**Target band gap in crystals that contain gallium**

The question is which of 9 crystals that contain gallium has a band gap of 4.117 eV, within 0.100 eV. The band gap is calculated with r2SCAN in VASP, one candidate after the other. The structures used here come from an earlier relaxation with PBEsol.

Known mean atomic mass of each candidate:

| candidate | structure | mean atomic mass (u) |
|---|---|---|
| AlGa2BN4 | Cm | 29.2 |
| GaIn3BiP3 | Pmm2 | 89.5 |
| AlGa3O6 | R3 | 33.2 |
| Sc2GaInO6 | P-3m1 | 37.0 |
| AlGa4Sb3N2 | R3m | 69.9 |
| AlGaCo2 | P4/mmm | 53.6 |
| Ga4SbAsP2 | I-4 | 67.2 |
| Al2GaInO6 | Pm | 33.5 |
| MgGa4CdO8 | F-43m | 38.8 |

Earlier results for crystals that contain gallium show that those with a higher mean atomic mass mostly have a smaller band gap. This guides the choice.

The search begins with AlGaCo2, which gives 0.000 eV.

Below the target, so we move to a lower mean atomic mass. AlGa3O6 has 33.2 u and gives 4.130 eV.

The search is complete. This is the crystal it was looking for.